## Locating the target band gap in a screen of crystals of four elements

Goal: find which of 12 crystals of four elements has a band gap of 4.483 eV, within 0.200 eV. Candidates are calculated one at a time with PBEsol in VASP 6.6.1.

The formation energy of each candidate is known from earlier calculations:

```
candidate            formation energy (eV/atom)
AlAsN2O (Cc)                            -0.9087
Ta2Nb2CN2 (I-4m2)                       -0.9675
NbW2MoSi8 (Cmmm)                        -0.5189
AlCuBi2P2 (C2)                           0.0556
CrGe2Se2S (Immm)                        -0.2161
Mg6TeSeO12 (R-3)                        -2.1427
NaSc2AgTe4 (P4/mmm)                     -0.8218
LuYAl2O6 (Imm2)                         -3.4105
Y2AlGaAs4 (Cm)                          -0.5330
Cs2Cd2Br3F3 (R-3m)                      -1.8162
MgZrHfO5 (Amm2)                         -3.3769
SrPt2PbO6 (P-6m2)                       -1.1241
```

In earlier results for crystals of four elements, the band gap is mostly smaller where the formation energy is higher. This is used to pick candidates. We start with NaSc2AgTe4. Its band gap comes out as 0.000 eV. Below target. The next candidate, MgZrHfO5, has a lower formation energy of -3.3769 eV/atom and gives 4.488 eV. This is the crystal that was looked for, and the search ends.